Searching films that contain gold for a given surface energy

There are 15 candidates, all films that contain gold. The goal is a surface energy of 1.156 J/m², with a tolerance of 0.030 J/m². Calculations use EAM in LAMMPS, one crystal at a time. The table lists the mean nearest-neighbour distance for each candidate. The values come from earlier calculations.

```
candidate      crystal structure    film  mean nearest-neighbour distance (Å)
Ag3Au(0001)             P6_3/mmc   7.0 Å                               2.8304
CuAu2Pt3(100)               C2/m   8.5 Å                               2.6378
Ni2AgAu(010)                C2/m   5.5 Å                               2.5306
AgAu4(001)                  Immm  14.7 Å                               2.7877
CoCuAuPt(110)               Pmm2   8.9 Å                               2.5705
Ag5Au4(110)               I4/mmm  12.2 Å                               2.8006
AuPt3(111)            Cu3Au type  11.6 Å                               2.7191
TiAu4(101)                  I4/m   6.7 Å                               2.7299
CuAu2(0001)                P-3m1  13.3 Å                               2.6166
Zr4CoAu(100)                I422  10.0 Å                               2.7607
Cu3Au2(001)                 C2/m  11.1 Å                               2.5575
AuPt(10-10)                 R-3m   4.1 Å                               2.6603
AlAu4(10-11)                R-3m  10.3 Å                               2.7685
AgAu3Pd2(010)               C2/m  12.8 Å                               2.7462
Au2Pd(001)                I4/mmm  18.1 Å                               2.7939
```

Among films that contain gold, a larger mean nearest-neighbour distance mostly goes with a lower surface energy. Earlier results show this. The choice of candidate follows it.

First up: AuPt(10-10), with a calculated surface energy of 1.599 J/m². The result exceeds the target. So the search moves to a larger mean nearest-neighbour distance, picking Ag3Au(0001) (2.8304 Å). The result is 0.938 J/m². The linear estimate calls for a mean nearest-neighbour distance near 2.7743 Å. The closest remaining candidate is AlAu4(10-11), with 2.7685 Å. The result is 1.073 J/m². A straight line through the last two results puts the target at a mean nearest-neighbour distance of about 2.7304 Å. Of the remaining candidates, TiAu4(101) comes nearest, at 2.7299 Å. It gives 1.172 J/m². This is the crystal sought. The search ends.